Adjusting pressure to reach a target bulk modulus for CsF (rock salt)

This section describes a search for the pressure at which the calculated bulk modulus of CsF (rock salt) equals 40.33 GPa within 0.70 GPa. All runs used PBEsol as implemented in Quantum ESPRESSO 7.5. Runs are available at 0, 1, 2 and 3 GPa and at no other settings.

We began at 0 GPa, which yields 25.75 GPa.

Since the first run was made at an extreme setting and the value obtained was too low, the remaining settings all lie on one side. Of these, 2 GPa is the next, and it gives 35.88 GPa.

A linear estimate based on the last two points places the target near 2.9 GPa. We therefore ran at 3 GPa, the closest setting available, and obtained 40.70 GPa.

With the target of 40.33 GPa now matched within the tolerance, the search ends after three runs.

The following table gives every run mentioned above, in the sequence in which the runs were carried out.

| pressure (GPa) | bulk modulus (GPa) |
|---|---|
| 0 | 25.75 |
| 2 | 35.88 |
| 3 | 40.70 |